### Searching crystals of space group C2/m for a target transverse speed of sound

The aim is to find, among 12 crystals of space group C2/m, one with a transverse speed of sound of 2.685 km/s, within a tolerance of 0.100 km/s. The calculations use MACE-MPA-0 in MACE and are done one candidate at a time. The table below gives the mean atomic mass of every candidate, which is known beforehand.

```json
[
  {"candidate": "CoPd5", "mean atomic mass (u)": 99},
  {"candidate": "ScAl6GaN8", "mean atomic mass (u)": 24},
  {"candidate": "ScGaCu2O4", "mean atomic mass (u)": 38},
  {"candidate": "Fe3Pd", "mean atomic mass (u)": 68},
  {"candidate": "TaNb3O8", "mean atomic mass (u)": 49},
  {"candidate": "MnZnTe2", "mean atomic mass (u)": 94},
  {"candidate": "ZrSi3Ge2N8", "mean atomic mass (u)": 31},
  {"candidate": "Zr2Si3GeN8", "mean atomic mass (u)": 32},
  {"candidate": "NaZr2BiO6", "mean atomic mass (u)": 51},
  {"candidate": "MnFeNi4Pt2", "mean atomic mass (u)": 92},
  {"candidate": "AlGaCu2O4", "mean atomic mass (u)": 36},
  {"candidate": "Nb2Co7", "mean atomic mass (u)": 66}
]
```

Among crystals of space group C2/m, a higher mean atomic mass has mostly gone with a lower transverse speed of sound in earlier results. We use this to pick the next candidate. The search begins with MnZnTe2, and the result is 1.924 km/s. The value lies below the target. The next candidate, Fe3Pd, has a lower mean atomic mass of 68 u and yields 2.031 km/s. Since the value falls short of the target, NaZr2BiO6 was taken next because of its lower mean atomic mass of 51 u. The result is 2.534 km/s. From a linear estimate based on the last two results, the target should lie at a mean atomic mass of roughly 46 u. We take TaNb3O8, whose mean atomic mass of 49 u is nearest, and get 3.280 km/s. No candidate was found. Going by the results collected and the rule used to choose candidates, a crystal that meets the target would have a mean atomic mass between 49 u and 51 u. None of the candidates still untried falls there. The best result, 2.534 km/s, belongs to NaZr2BiO6.